For 10 crystals of space group R3m, the mean nearest-neighbour distance is calculated successively with vdW-DF-cx in SIESTA 5.4.2 until one is found with a value of 2.5174 Å, within 0.0200 Å. For all candidates, the mean atomic mass is available beforehand and appears in the table that follows.

```
candidate	mean atomic mass (u)
Zn5SeS4	53.4
In4SbAs2P	95.2
GaInSbN	80.1
SiGeSn3	91.4
SnBiSbTe4	137.1
WTe2	146.3
In2AsP	83.9
BaTiO3	46.6
CuGeAsTe	84.7
PdBrCl	73.9
```

Among crystals of space group R3m, previous calculations indicate that a higher mean atomic mass generally accompanies a larger mean nearest-neighbour distance. The search is directed accordingly.

1. The initial candidate, SiGeSn3, gives a value of 2.6254 Å.
2. Since the value exceeds the target, the search turns to a crystal with a lower mean atomic mass, namely GaInSbN (80.1 u). The result is 2.2096 Å.
3. According to a straight line through the two most recent results, the target corresponds to a mean atomic mass of about 88.5 u. The candidate closest to this value is CuGeAsTe, with 84.7 u, and it produces 2.4596 Å.

The search ended without a match. The results obtained and the rule that guided the search indicate that the sought crystal would have a mean atomic mass between 84.7 u and 91.4 u, yet none of the remaining candidates falls within that range. The closest result was that of CuGeAsTe, at 2.4596 Å.